### Determination of the biaxial strain in the (10-10) plane at which ScInO3 (P6_3/mmc) attains a target mean nearest-neighbour distance

It was to be determined at which biaxial strain in the (10-10) plane the mean nearest-neighbour distance of ScInO3 (P6_3/mmc) comes to 2.0588 Å within 0.0030 Å. Calculations were performed with VASP 6.6.1 at the PBEsol level. For this search, computations are limited to the settings -3, -1.5, 0, +1.5 and +3 %.

The first run, at +3 %, gave 2.0918 Å. So far the result is too high. It is known that stretching a crystal usually moves its atoms apart. Accordingly, +1.5 % is chosen as the next setting, and 2.0865 Å is obtained. The target was approached but not reached. The setting was therefore advanced to −1.5 %, which gave 2.0671 Å. Drawing a straight line through the last two points yields about −2.8 % for the target. The next run was therefore performed at −3 %, giving 2.0528 Å. The search is ended without a suitable setting. For the neighbouring settings −3 % and −1.5 %, results on either side of 2.0588 Å were obtained, and neither lies within the tolerance. The nearest result, 2.0528 Å, was given by −3 %. Linear interpolation between the two places the target at about −2.4 %.